Finding the strain along [111] under uniaxial stress that gives BAs (zinc blende) the volume per atom we want

Here is how I looked for the strain along [111] under uniaxial stress that brings the volume per atom of BAs (zinc blende) to 13.689 Å³, within 0.020 Å³. All runs used PET-MAD-S 1.6 in UPET. Keep in mind that the calculations can only be done at 0, +1.2, +2.4 and +3.6 %.

The first run, at +2.4 %, gave 13.961 Å³. With the current value too high, and given that stretching a crystal usually gives it more volume, the sensible next step was 0 %. It produced 13.691 Å³. With that, the target of 13.689 Å³ is met within the tolerance, and the search is done.